### Matching a wanted elastic constant C12 within crystals of three elements

Among 11 crystals of three elements, one with an elastic constant C12 of 38.30 GPa, within 4.00 GPa, is sought. Calculations use PET-OMat-S in UPET, for one candidate at a time.

The following table lists the mean nearest-neighbour distance of the candidates. All values come from earlier calculations.

```
candidate,structure,mean nearest-neighbour distance (Å)
MgMnTe2,R3m,2.76
VFeSi,half-Heusler,2.36
Fe2NiIr,P4/mmm,2.52
MnHgS2,P-4m2,2.47
LaInN2,P4/mmm,2.49
Co4NiSi10,I4/mmm,2.31
KMgP,P4/nmm,2.91
TiCr2Ga5,I4/mmm,2.63
InCuSn2,P-3m1,2.78
Sc5In2N7,R-3m,2.28
TaAl3Ni2,P4/mmm,2.55
```

Earlier work on crystals of three elements shows a trend. A larger mean nearest-neighbour distance mostly comes with a lower elastic constant C12. The next candidate is chosen with this in mind. We start with Co4NiSi10. The calculated elastic constant C12 is 105.30 GPa. Since the result is too high, TaAl3Ni2 comes next. Its mean nearest-neighbour distance of 2.55 Å is larger. The calculation gives 95.45 GPa. This lies above the target. We therefore try InCuSn2, whose mean nearest-neighbour distance is larger, at 2.78 Å. Its result is 37.36 GPa. This is the crystal that was sought.